### Locating the pressure at which LuCrO3 (Pnma) attains a prescribed mean nearest-neighbour distance

We ask what pressure brings the mean nearest-neighbour distance of LuCrO3 (Pnma) to 2.001 Å, allowing a deviation of 0.001 Å. The answer is sought through calculations with PBEsol in the unnamed plane-wave code. Only the settings 0, 3, 6 and 9 GPa are open to calculation, which means that the value in question has to be located within this fixed set.

We begin at 9 GPa, where the calculation gives 1.985 Å. It is known that pressure usually brings the atoms closer together. With the current value too low, this fixes the side on which the search must continue, and the run with 6 GPa returned 1.993 Å. A linear estimate from the last two results places the target at about 3.0 GPa, so the next run is made at 3 GPa, the closest setting available, and gives 2.001 Å. That is close enough to 2.001 Å, so no further run is needed.

A complete record of the runs, listed in the order of their execution, is given in the table below.

| pressure (GPa) | mean nearest-neighbour distance (Å) |
|---|---|
| 9 | 1.985 |
| 6 | 1.993 |
| 3 | 2.001 |